Using the unnamed code and r2SCAN+D4, we look for the strain along [001] under uniaxial stress at which the calculated band gap of Th2CeO6 (Immm) equals 2.169 eV, allowing a deviation of 0.004 eV. Keep in mind that runs are available only at -1.6, -0.8, 0, +0.8 and +1.6 %, so the answer has to be one of these values.

Our first run is at 0 %, and it comes out at 2.187 eV. The value lies above the target. Since one run does not show the direction, we try -0.8 % next, which gives 2.209 eV.

If we draw a straight line through the two most recent results, it meets the target near +0.65 %. We therefore run at +0.8 %, the closest setting we can use, and get 2.166 eV. This is close enough to 2.169 eV, so the answer is +0.8 %, where we obtain 2.166 eV. The search took three runs.